Screening of films with (110) faces that contain nitrogen by ionisation energy

Among 11 films with (110) faces that contain nitrogen, one with an ionisation energy of 4.69 eV, within 0.08 eV, was sought. Each candidate was calculated in turn with PBEsol in VASP. The candidates, with their mean nearest-neighbour distance from earlier calculations, were as follows.

| candidate | crystal structure | film | mean nearest-neighbour distance (Å) |
|---|---|---|---|
| Mg3BN3(110) | P4/mmm | 10.9 Å | 1.7505 |
| ScN(110) | rock salt | 6.3 Å | 2.0686 |
| Si2N2O(110) | Cmc2_1 | 9.4 Å | 1.6558 |
| MgSiN2(110) | I-42d | 8.2 Å | 1.7924 |
| Ga2InN3(110) | Cmc2_1 | 9.9 Å | 1.9408 |
| Y2Al3Ga5N10(110) | – | 10 Å, Y at the surface | 2.0430 |
| ScAlIn2N4(110) | – | 9 Å, Al at the surface | 2.1586 |
| Y2Sc3N5(110) | I4/mmm | 4.7 Å | 2.1646 |
| InAlN2(110) | I-42d | 6.6 Å | 1.9019 |
| YScInN3(110) | I4mm | 9.4 Å | 2.2378 |
| Ti2SnBrN3(110) | P4/mmm | 4.3 Å | 2.0926 |

Previous results for films with (110) faces that contain nitrogen indicated that the ionisation energy mostly fell as the mean nearest-neighbour distance rose, those with a larger mean nearest-neighbour distance having a lower ionisation energy. The search followed this.

First, YScInN3(110) was calculated: 3.74 eV. The result was too low. Next came ScN(110), with a smaller mean nearest-neighbour distance of 2.0686 Å, which gave 3.49 eV. Against the rule of thumb, ScN(110) took the result further from the target. The mean nearest-neighbour distance was clearly not the only factor, and the search continued. Since the value fell short of the target, InAlN2(110), with its smaller mean nearest-neighbour distance of 1.9019 Å, was taken next, giving 5.32 eV. A linear estimate from the last two results pointed to a mean nearest-neighbour distance of about 1.9593 Å. The nearest remaining candidate was Ga2InN3(110) (1.9408 Å), which gave 5.51 eV. With Ga2InN3(110), the result moved away from the target despite its mean nearest-neighbour distance. The rule of thumb did not hold here, and the search went on. Since the value exceeded the target, Y2Al3Ga5N10(110), with its larger mean nearest-neighbour distance of 2.0430 Å, was taken next, giving 4.71 eV. This one fell within the tolerance and was taken as the result of the search for 4.69 eV.